The aim was to find which of 12 crystals of two elements has a band gap of 2.6 eV, within 0.3 eV. Candidates were calculated one after another using HSE06 in the unnamed code. Before these calculations, the structures were relaxed with r2SCAN, which is a different method. Each candidate is listed below with its known mean atomic mass.

```
candidate     structure  mean atomic mass (u)
SiSn3             I-42d                    96
ZnAu               Pmma                   131
Ta3Nb             Fm-3m                   159
Li3As             Fm-3m                    24
GeC              P6_3mc                    42
MgO           rock salt                    20
In2O3              R-3c                    56
PtSi               Pnma                   112
Ag3Sn              Pmmn                   111
CaF2               Pnma                    26
SiO2             C222_1                    20
Mg2Ge      antifluorite                    40
```

The search is guided by a trend seen in earlier results for crystals of two elements. In these, a higher mean atomic mass is mostly accompanied by a smaller band gap.

Ta3Nb was calculated first and gave a band gap of 0.0 eV.

To raise the result, the next candidate needed a lower mean atomic mass. ZnAu, with 131 u, gave 0.0 eV.

With the result below the target, we turned to Ag3Sn, whose mean atomic mass of 111 u is lower. It yielded 0.0 eV.

Since the value was below the target, we chose a crystal with a lower mean atomic mass. The choice was In2O3, at 56 u, which gave 2.7 eV.

It is therefore the crystal that was looked for. The search required four runs.